Target: a mean nearest-neighbour distance of 1.744 Å for Si5GeN8 (I-4), within 0.002 Å. The biaxial strain in the (110) plane is varied, and each run is calculated with PBEsol in VASP. Calculations are available only at -2, -1, 0, +1 and +2 %.

We start at 0 % and obtain 1.750 Å. Because stretching a crystal usually moves its atoms apart, a value that is too high points to the next setting, -2 %. It gives 1.732 Å.

By linear estimate from the last two runs, the target lies at about -0.7 %. The run at -1 %, the nearest setting available, gives 1.741 Å. Settings -1 % and 0 % are neighbours, and their results lie on either side of the target, 1.744 Å. Neither is within tolerance, so no setting qualifies. The closest result is 1.741 Å, for -1 %, and a straight line between the two reaches the target at about -0.7 %.